The question is which biaxial strain in the (11-20) plane brings the volume per atom of Al2Ga2InP5 (R3m) to 21.664 Å³, within 0.090 Å³. Calculations with PBEsol in VASP answer it. Runs are possible only at -3, -1.5, 0, +1.5 and +3 %.

Run one is at -3 %. It gives 20.432 Å³. So far the result is too low. Since stretching a crystal usually gives it more volume, the next setting is -1.5 %. It gave 20.832 Å³. Fitting a straight line to the last two points puts the target at about +1.6 %. The run at +1.5 %, the nearest option, gives 21.704 Å³. This is close enough to 21.664 Å³. The search is complete.